Runs with PET-OMat-S+D3(BJ) in UPET were used to locate the biaxial strain in the (001) plane at which the basal-plane lattice thermal conductivity at 300 K of GaAlSb2 (P-4m2) equals 30.0 W/(m K) to within 0.1 W/(m K). The set of possible settings is fixed: 0, +0.75, +1.5 and +2.25 %.

I started at 0 %, which gives 32.9 W/(m K). The opening run was at the limit of the settings and gave too high a value. All other settings are therefore on the same side, and +0.75 % came next. It returned 32.4 W/(m K). The change was in the right direction but fell short, so I continued to +1.5 %, which gives 31.2 W/(m K). A straight line through the last two runs reaches the target at about +2.25 %. The nearest available setting is +2.25 %, which gives 30.0 W/(m K). That meets the target within the tolerance, and the search ends there.